Calculations with PBE in VASP were used to determine the pressure for which Zn2CdHgS4 (Cm) reaches a lattice parameter c of 6.881 Å, within 0.010 Å. Calculations are available only at 0, 1.5, 3 and 6 GPa, so the answer is limited to these settings.

Starting at 0 GPa, we obtain 6.947 Å.

So far the result is too high. Because pressure usually shortens the lattice parameters, the search continued with 1.5 GPa and obtained 6.882 Å. That is close enough to the target, 6.881 Å, and the search stops here after two runs.